Which of 8 crystals of space group R-3 that contain oxygen has an extinction coefficient at 193 nm of 1.423, within 0.050, is determined with HSE06 in VASP 6.6.1, the extinction coefficient at 193 nm being calculated for one candidate at a time.

Earlier calculations give the following values of the minimum direct gap for the candidates.

```
candidate	minimum direct gap (eV)
VAuO3	1.575
VCuO3	1.803
VAgO3	2.902
MgSiO3	8.309
La2AlGaO6	6.005
LiVO3	4.191
Ba2BiSbO6	4.003
La2ScAlO6	6.195
```

It is known from earlier results for crystals of space group R-3 that contain oxygen that the extinction coefficient at 193 nm is mostly lower when the minimum direct gap is larger. The search is directed accordingly.

1. The search starts with LiVO3, giving 0.942.
2. The result falls short of the target, and a candidate with a smaller minimum direct gap is therefore chosen, namely VAgO3 (2.902 eV). It yields 1.312.
3. The last two results, joined by a straight line, suggest a minimum direct gap of about 2.515 eV. Among those left, VCuO3 (1.803 eV) is closest, and it gives 1.356.
4. As the value is too low, VAuO3 is calculated next, its minimum direct gap being smaller at 1.575 eV. The result is 1.430.

The crystal sought is thus found after four runs.